Calculations with PBE in CP2K are used to search 15 films with (010) faces for one whose net spin moment per atom comes to 2.186 μB, allowing a deviation of 0.100 μB, with one candidate calculated at a time. Before these calculations were carried out, the crystal structures had been relaxed with a different method, PBEsol.

Earlier calculations have already provided the density of states near the Fermi level for every candidate, and these values are collected below.

```
candidate        crystal structure                     film  DOS within 0.2 eV of the Fermi level (states/eV per atom)
MnFe2Ni3B3(010)                  –   8 Å, Mn at the surface                                                        0.6
Fe2Ni3PdB3(010)                  –   8 Å, Pd at the surface                                                        0.7
MnFeB2(010)                 Pmc2_1                   12.1 Å                                                        0.5
NbWMo3C5(010)                    –  14 Å, Nb at the surface                                                        0.4
FeB4(010)                     Pnnm                    7.9 Å                                                        0.3
FeCo(010)                        –  10 Å, Fe at the surface                                                        0.8
MnFeCo(010)                      –   8 Å, Mn at the surface                                                        1.1
Ga2Fe3B10(010)                   –   8 Å, Ga at the surface                                                        0.2
Fe2Co(010)                    Fmmm                    4.0 Å                                                        0.8
SrFeCuO3(010)                 Amm2                    3.9 Å                                                        0.3
TaWMo3C5(010)                    –  14 Å, Ta at the surface                                                        0.5
VWMo3C5(010)                     –   14 Å, V at the surface                                                        0.5
AlFeCo(010)                      –   8 Å, Al at the surface                                                        0.7
FeMo(010)                     Cmme                    4.2 Å                                                        1.1
Fe3B10P2(010)                    –    8 Å, P at the surface                                                        0.3
```

Earlier results for films with (010) faces show that those with a higher density of states near the Fermi level mostly have a larger net spin moment per atom, and this trend guides the choice of candidates.

Starting with Fe3B10P2(010), the calculation gives a net spin moment per atom of 0.141 μB. The result is too low, so a candidate with a higher density of states near the Fermi level is needed, and FeCo(010), at 0.8 states/eV per atom, gives 2.236 μB. It follows that this is the crystal being looked for, found after two runs.